### Which of the crystals that contain fluorine has the wanted density

PET-MAD-S 1.6 calculations in UPET 0.3.1 are used to find, among 14 crystals that contain fluorine, one with a density of 2.7 g/cm³. A result within 0.1 g/cm³ counts as a match. Candidates are calculated one by one.

For all candidates, the mean atomic mass is known in advance. It is listed here.

```
candidate                 mean atomic mass (u)
NaAgBrF (R3m)                             57.4
CsKSiF6 (F-43m)                           34.9
Li6MgF8 (Fm-3m)                           14.5
NaSbF6 (R-3)                              32.3
NaScF4 (R-3m)                             24.0
CaF2 (P6_3/mmc)                           26.0
Cs2RbYF6 (Fm-3m)                          55.4
Ca3AsF3 (Pm-3m)                           36.0
In2BrF (P4/mmm)                           82.1
KBaF3 (cubic perovskite)                  46.7
CsRbRe2N4F4 (C2)                          60.2
MgPbF4 (Pmn2_1)                           51.2
SrZnNF (P4/nmm)                           46.5
BiF3 (ReO3 type)                          66.5
```

The choice is guided by earlier results for crystals that contain fluorine. In these, a higher mean atomic mass mostly comes with a higher density.

The search starts with NaSbF6. The result is 3.6 g/cm³. The result is above the target. The next candidate should have a lower mean atomic mass. Li6MgF8, at 14.5 u, gives 2.7 g/cm³. The search ends with this crystal, after two runs. Its result is within the tolerance.